## Searching among films that contain tungsten for a chosen surface energy

Using VASP with PBEsol, we calculate the surface energy of 12 films that contain tungsten one at a time, until one reaches 1.64 J/m² within 0.07 J/m². The table below summarizes the mean nearest-neighbour distance of each candidate, taken from earlier calculations.

```
candidate      crystal structure    film  mean nearest-neighbour distance (Å)
WMoSi4(101)               P4/mmm  11.9 Å                                 2.55
WMoO5(010)                  Amm2   3.7 Å                                 1.85
NiWO4(001)                  P2/c   7.4 Å                                 1.85
W3Si4Ge2(001)               C2/m  13.5 Å                                 2.56
TaVWSi6(110)                I4mm   6.8 Å                                 2.54
TiW2(0001)             CdI2 type  16.5 Å                                 2.64
TaWO4(100)                  Cmmm  10.5 Å                                 1.97
RhW(100)                    Pmma   6.6 Å                                 2.64
MnW(010)                    Cmmm  10.7 Å                                 2.54
ZrVWC2(11-20)                R3m   6.2 Å                                 2.03
Ti2TaWN2(110)               P4mm   4.3 Å                                 2.00
WAs(110)                  I4_1md   3.5 Å                                 2.49
```

The choice is guided by what earlier results show for films that contain tungsten. Within this group, a larger mean nearest-neighbour distance mostly comes with a higher surface energy.

We start the search with MnW(010) and obtain 3.17 J/m².

The result is above the target. We therefore choose a candidate with a smaller mean nearest-neighbour distance, namely ZrVWC2(11-20) at 2.03 Å, and obtain 3.13 J/m².

That lies above the target, so we look for a smaller mean nearest-neighbour distance. The choice is NiWO4(001), whose mean nearest-neighbour distance is 1.85 Å, and the result is 1.41 J/m².

The result is below the target. We therefore choose a candidate with a larger mean nearest-neighbour distance, namely TaWO4(100) at 1.97 Å, and obtain 1.60 J/m².

This is close enough to the target, so we have found the crystal in question.